Matching a set band gap within crystals that contain sodium

This entry identifies which of 12 crystals that contain sodium has a band gap of 4.0 eV, within 0.2 eV. It calculates the band gap for one candidate at a time with PBE in GPAW 26.7.0. A separate method, PBEsol, supplies the relaxed crystal structures used here.

The candidates and their known mean atomic masses are as follows.

| candidate | mean atomic mass (u) |
|---|---|
| NaPF6 (Fm-3m) | 20.99 |
| CsKBa2Na8 (P3m1) | 52.55 |
| NaLiGe4N6 (Cm) | 33.71 |
| Na2Ge2Br3Cl3 (P-4m2) | 53.73 |
| Ba5NaCaLiN2 (Amm2) | 78.47 |
| Na4H3F (Pm-3m) | 14.25 |
| NaCuO (I4/mmm) | 34.18 |
| K3NaCr2O8 (P-3m1) | 26.59 |
| NaAuCl2 (Amm2) | 72.72 |
| NaNbO3 (R-3) | 32.78 |
| NaRhO2 (R-3m) | 39.47 |
| NaLaTiSnO6 (P4mm) | 42.45 |

For crystals that contain sodium, earlier results link a higher mean atomic mass to a smaller band gap in most cases. The choice of the next candidate follows this trend.

A calculation for Ba5NaCaLiN2, the first candidate, gives a band gap of 0.0 eV.

Since the value lies below the target, the search picks NaRhO2, whose mean atomic mass of 39.47 u is lower. It gives 1.2 eV.

The value is too low, so Na4H3F, with a lower mean atomic mass of 14.25 u, comes next and gives 3.9 eV.

This matches the target of 4.0 eV, and the search ends after three runs.